**Searching among crystals of three elements for a chosen volume per atom**

We look for a crystal with a volume per atom of 34.931 Å³, within 0.900 Å³, among 15 crystals of three elements. Each candidate is calculated separately with PBE, using VASP. The mean atomic mass is already known for each candidate and is listed in the following table.

```
candidate                  mean atomic mass (u)
Al4AsN3 (Amm2)                            28.11
CuPtIr (P3m1)                            150.28
EuPbTe2 (R-3m)                           153.59
Er3NiSi3 (C2/m)                           92.10
Ca2MgMn3 (Ama2)                           44.88
Sc4BN5 (R-3m)                             26.07
MgNb2Se6 (P4_2/mnm)                       75.99
Dy2Ni3Si6 (Cmmm)                          60.87
SiCO4 (F-43m)                             17.35
NaYS2 (R-3m)                              44.00
In6Sb5As (P-4m2)                         114.39
HfMoC (Pnma)                              95.48
TmMn2Si (P6_3/mmc)                        76.72
CaTaO3 (cubic perovskite)                 53.80
Mn2ZnTe3 (P-3m1)                          93.01
```

Earlier results for crystals of three elements show that those with a higher mean atomic mass mostly have a larger volume per atom. This trend guides the choice of the next candidate.

1. We begin with MgNb2Se6, for which the calculation gives 24.821 Å³.
2. To raise the value toward the target, we move to a higher mean atomic mass with In6Sb5As, whose mean atomic mass is 114.39 u. Its result is 35.308 Å³.

That value is close enough to the target of 34.931 Å³, so this crystal is the one sought.